For CoSi (P2_13), the aim is to find the strain along [110] under uniaxial stress at which the volume per atom comes to 10.482 Å³ within 0.010 Å³. Calculations with PBEsol, carried out in VASP, settle the matter. Only the settings -4.5, -3, -1.5 and 0 % are open to calculation, which means that the value in question has to be located within this fixed set.

Starting at 0 %, one obtains 10.548 Å³. It is known that stretching a crystal usually gives it more volume. With the current value too high, this fixes the side on which the search must continue, and the run with -1.5 % returned 10.478 Å³. The result falls within the tolerance of the target, and the search is complete after two runs. An interpolation between the runs places the point of exactly 10.482 Å³ at about -1.41 %.